## Finding the pressure that gives Ta2Nb3N5 (C2/m) a chosen mean nearest-neighbour distance

The task is to find the pressure at which Ta2Nb3N5 (C2/m) has a mean nearest-neighbour distance of 2.1639 Å, give or take 0.0007 Å. We use PET-OMat-S in UPET and try one setting after another. Only 0, 2, 4 and 8 GPa are available as settings for the runs, and any answer must be chosen from among them.

Our first calculation, at 8 GPa, yields 2.1534 Å. Because the current value is too low, we need to push it the other way. Here a basic physical fact helps: pressure usually brings the atoms closer together. Following it, we choose 4 GPa and obtain 2.1604 Å. A straight line through the last two runs reaches the target at about 2.0 GPa. The nearest setting available is 2 GPa, and it gives 2.1643 Å. That result is close enough to the target, 2.1639 Å, and the search ends after three runs.